For Bi3SbTe6 (single layer), the biaxial strain in its plane is varied until the ionisation energy reaches 5.41 eV, within 0.01 eV. Each value comes from PBEsol in VASP. Runs are restricted to 0, +0.8, +1.6 and +3.2 %, and no other settings can be requested.

The search begins at 0 %, with a result of 5.24 eV.

Since the first run already sat at the end of the range and fell short of the target, only settings on one side are left. Next is +1.6 %: 5.33 eV.

From a linear estimate the target lies at about +3.02 %. Running at the nearest setting, +3.2 %, yields 5.41 eV.

The result lies within the tolerance, and the search ends after three runs.